At which share of Ge replaced by Si does the volume per atom of GeSnO4 (I4_1md) come to 10.445 Å³, within 0.020 Å³? Calculations with rigid-ion Morse in LAMMPS 22 Jul 2025 are used to answer this. No runs can be made at settings other than 0, 25, 50, 75 and 100 %.

The search begins at 100 %, which gives 10.207 Å³. Starting from an extreme setting gave a value that is too low. That leaves settings on one side only, and the next run, with 75 %, gives 10.327 Å³. From a straight line through the two latest points, the target lies at about 50 %. At 50 %, the nearest setting, the result is 10.449 Å³. This meets the target within the tolerance. The search ends after three runs.